Matching a wanted mean nearest-neighbour distance within crystals that contain gallium

We search 14 crystals that contain gallium for a mean nearest-neighbour distance of 1.87 Å, allowing 0.02 Å. The mean nearest-neighbour distance of each candidate is computed separately with r2SCAN in the unnamed code. The known mean atomic mass of all candidates is listed in the following table.

| candidate | structure | mean atomic mass (u) |
|---|---|---|
| GaAgSe2 | I-42d | 83.9 |
| AlGaO3 | R-3 | 28.9 |
| GaMo2C | R3m | 68.4 |
| Ga2Ni2N | P4/mmm | 54.2 |
| Al4GaInAs2P4 | C2 | 47.2 |
| Al2Ga4As3P3 | C2 | 54.2 |
| KNa3Ga6 | I4mm | 52.6 |
| Sc2Al4GaInO12 | P-1 | 28.7 |
| AlGa3P4 | P3m1 | 45.0 |
| AlGa2InO6 | R3 | 37.7 |
| Gd3GaO6 | R3 | 63.7 |
| NbGaO4 | Cmmm | 37.8 |
| YGaO3 | R-3c | 41.3 |
| Al2GaInN4 | Aem2 | 36.8 |

Earlier results for crystals that contain gallium show that those with a higher mean atomic mass mostly have a larger mean nearest-neighbour distance. This guides the choice of candidates. The calculation for Sc2Al4GaInO12, the first candidate, yields a mean nearest-neighbour distance of 1.83 Å. The result falls short of the target. We move to a higher mean atomic mass and take AlGaO3 (28.9 u), which yields 1.88 Å. This crystal falls within the tolerance and is therefore the match. The search took two runs.